## Which of the crystals of space group Pm has the wanted band gap

The target was a band gap of 0.93 eV, within 0.10 eV. The candidates were 11 crystals of space group Pm. I calculated one at a time, with PBE+D3(BJ) in GPAW. Before these runs, the structures were relaxed with a different method, PBE. Here are the candidates with their known mean atomic masses:

| candidate | mean atomic mass (u) |
|---|---|
| Si5GeSb8 | 84.8 |
| AlIn3Sb3As | 101.5 |
| Si5GeN8 | 23.2 |
| GeSn4Pb3 | 146.1 |
| AlIn3AsP3 | 67.4 |
| Zn7HgSe8 | 80.6 |
| GaAlN2 | 31.2 |
| Cu4AgAs3S4 | 59.6 |
| AlGa5As3P3 | 57.8 |
| Zn7HgS8 | 57.2 |
| Al2GaBP4 | 32.3 |

Among crystals of space group Pm, a higher mean atomic mass mostly goes with a smaller band gap. That guides the choice here.

The first run was for Zn7HgSe8. It gave a band gap of 0.67 eV.

Too low. Next was AlIn3AsP3, with a lower mean atomic mass of 67.4 u. The result was 0.78 eV.

Drawing a straight line through the last two points gives a mean atomic mass of roughly 49.4 u. Zn7HgS8, at 57.2 u, is the nearest one left. It gave 1.40 eV.

The last two results, on a straight line, call for a mean atomic mass near 64.9 u. Among the remaining crystals, Cu4AgAs3S4 is closest with 59.6 u. Its result was 0.00 eV.

That is too low, so I picked a crystal with a lower mean atomic mass: AlGa5As3P3, at 57.8 u. It gave 1.00 eV.

This one fits, so I stopped here.